The objective is to find, among 12 crystals that contain oxygen, a crystal whose band gap is 1.007 eV within 0.200 eV. Each candidate is calculated separately with BLYP in VASP. The crystal structures used here had previously been relaxed with r2SCAN.

Known values of the mean atomic mass for the candidates are as follows.

| candidate | structure | mean atomic mass (u) |
|---|---|---|
| WSi3O8 | Immm | 33.01 |
| SiGe3N4O2 | P1 | 33.40 |
| HfTi2WO8 | Cmmm | 48.84 |
| LaScAl2O6 | R32 | 33.38 |
| NaSbO3 | P4/mbm | 38.55 |
| BaHfFe2O6 | P4/mmm | 52.35 |
| Ag3PO4 | R3c | 52.32 |
| Cd2SnO4 | Imma | 58.22 |
| KClO3 | P2_1/m | 24.51 |
| V3IrO8 | C2/m | 39.42 |
| ZrSiO4 | P2 | 30.55 |
| TaCrO4 | I4_1md | 49.49 |

The selection relies on a trend seen in earlier results for crystals that contain oxygen: those with a higher mean atomic mass mostly have a smaller band gap.

The first candidate is ZrSiO4, whose band gap comes out as 4.777 eV.

To lower the result, the next crystal has a higher mean atomic mass: TaCrO4, at 49.49 u. Its calculation gives 1.109 eV.

This crystal meets the target of 1.007 eV within the tolerance and is the one sought.